To find out which share of Se replaced by S gives InCuSe2 (I-42d) a band gap of 0.243 eV, within 0.010 eV, we carry out a series of r2SCAN calculations in the unnamed code. Calculations are available only at the following settings: 25, 50, 75 and 100 %.

We begin at 25 % and obtain 0.146 eV.

The opening run was placed at the edge of the range of settings. Its result fell short of the target, which leaves only the settings on one side to explore. Moving to 50 % gives 0.246 eV.

This is close enough to 0.243 eV to end the search, which took two runs in total.

If exactly 0.243 eV is wanted, interpolation between the runs suggests about 49.2 %.